### Screening crystals of three elements by effective hole mass

Sought is a crystal among 13 crystals of three elements whose effective hole mass lies within 0.03 mₑ of 0.45 mₑ. Calculations use PBEsol+D3 in SIESTA, one candidate after another.

The minimum direct gap of each candidate is known from earlier calculations:

| candidate | structure | minimum direct gap (eV) |
|---|---|---|
| Cd3Te2S | I-4m2 | 0.730 |
| KPbF3 | cubic perovskite | 2.774 |
| Al2SeS | P6_3mc | 2.239 |
| MgSn3O4 | Amm2 | 1.760 |
| MgGeN2 | Pna2_1 | 2.706 |
| AlGa2Sb3 | P3m1 | 0.362 |
| Al2InAs3 | P3m1 | 0.951 |
| MgB2I8 | P-3m1 | 0.779 |
| GaCuTe2 | I-42d | 0.483 |
| LaAlS3 | R-3c | 1.258 |
| Al3AsP2 | Imm2 | 1.455 |
| MgZnSe2 | R3m | 1.806 |
| Ca2AsCl | R-3m | 1.606 |

To choose the next candidate, use the trend seen earlier for crystals of three elements: those with a larger minimum direct gap mostly have a larger effective hole mass.

Starting with Ca2AsCl, the result is 0.55 mₑ. Above the target: a smaller minimum direct gap is needed, and LaAlS3, at 1.258 eV, gives 0.45 mₑ. This is the crystal that was looked for, so the search ends here.